Question: at which strain along [010] under uniaxial stress does the mean nearest-neighbour distance of FeRuTe4 (P2/m) reach 2.5283 Å, within 0.0005 Å? We answer this with LDA calculations in the unnamed plane-wave code. Only the settings -1, 0, +1 and +2 % are available for runs.

The first run, at 0 %, gives 2.5246 Å. The search stands at a value that is too low. It is known that stretching a crystal usually moves its atoms apart. Following that, the next setting is +2 %. It gives 2.5295 Å. The results at 0 % and +2 % bracket the target. We try +1 %, which lies in between. The result is 2.5270 Å. None of the available settings hits the target of 2.5283 Å. It sits between the results for the adjacent settings +1 % and +2 %. Both are outside the tolerance. Of the two, +2 % is closer, with 2.5295 Å. Linear interpolation reaches the target at about +1.5 %.